### Screening crystals that contain sulfur by volume per atom

This search asks which of 11 crystals that contain sulfur has a volume per atom of 14.30 Å³, within 0.50 Å³. We calculate the volume per atom with SCAN in VASP, one candidate at a time.

We already know the mean atomic mass of every candidate, as the following table shows.

| candidate | structure | mean atomic mass (u) |
|---|---|---|
| Cd4Se3S | P-43m | 89.83 |
| BeS | zinc blende | 20.54 |
| MgS | zinc blende | 28.18 |
| GaInS2 | P4/mmm | 62.17 |
| ZnS | rock salt | 48.72 |
| Ga2TeS | P4/mmm | 74.78 |
| CsLuCdS3 | Cmcm | 86.08 |
| SnS | P4_2/mmc | 75.38 |
| Cd4Te3S | Pm-3m | 108.06 |
| Sc2GeS | R-3m | 48.65 |
| In2CdS4 | spinel | 67.18 |

For crystals that contain sulfur, earlier results link a higher mean atomic mass to a larger volume per atom in most cases, and the choice of the next candidate follows this trend. The search begins with CsLuCdS3, which gives 27.80 Å³. Since the value is too high, we move to a lower mean atomic mass and calculate BeS (20.54 u), which yields 14.35 Å³. This is the crystal the search looks for, so the search stops.